# Finding the biaxial strain in the (0001) plane that gives Al4GaAs4P (R3m) a target in-plane stress

For Al4GaAs4P (R3m), we search for the biaxial strain in the (0001) plane that gives an in-plane stress of -1.6 GPa within 0.3 GPa, using PBE in VASP 6.6.1. A run is possible at -2, -1, +1 and +2 %, and at no setting in between or beyond.

At +1 %, the first calculation yields 1.5 GPa. The value so far is too high. Since more stretching needs more tensile stress, the search moves to -1 %, which gives -1.6 GPa. That matches the target of -1.6 GPa within the tolerance, and the search ends after two runs.